## Finding a target elastic constant C44 within crystals that contain ruthenium

Here 9 crystals that contain ruthenium are searched for an elastic constant C44 of 114 GPa, within 4 GPa. WC runs in SIESTA take them one after another. For each candidate, earlier calculations have already given the volume per atom:

| candidate | volume per atom (Å³) |
|---|---|
| ScRu (CsCl type) | 16.01 |
| ZrRuTe (half-Heusler) | 20.77 |
| RuO2 (rutile) | 10.38 |
| HfRuTe (half-Heusler) | 20.47 |
| Pt3Ru (Cu3Au type) | 14.68 |
| Pd3Ru (Cu3Au type) | 14.30 |
| Al2NiRu (P4/mmm) | 12.64 |
| HfRu (CsCl type) | 16.59 |
| Ni3Ru (Cu3Au type) | 11.20 |

Among crystals that contain ruthenium, those with a larger volume per atom mostly have a lower elastic constant C44, according to earlier results. The choice follows that. ZrRuTe comes first, with an elastic constant C44 of 62 GPa. Too low. A crystal with a smaller volume per atom comes next: ScRu, at 16.01 Å³. It gives 50 GPa. The rule of thumb fails for ScRu, whose result drifted from the target. More than volume per atom is at work. To bring the value up, the next candidate has a smaller volume per atom: RuO2 (10.38 Å³). It returns 115 GPa. This is the crystal that was looked for.